Task: find the biaxial strain in the (001) plane that gives WO3 (ReO3 type) a mean nearest-neighbour distance of 1.933 Å, within 0.002 Å. The answer comes from PBE calculations done in VASP 6.6.1. Runs can only be done at -2, -1, 0, +1 and +2 %.

At 0 %, the first value is 1.917 Å. So far the result is too low. It is known that stretching a crystal usually moves its atoms apart. This points to +1 % as the next setting, which gives 1.925 Å. A straight line through the last two points crosses the target at about +2.0 %. Of the available settings, +2 % is nearest. It gives 1.934 Å. This result is close enough to the target, so no further run is needed.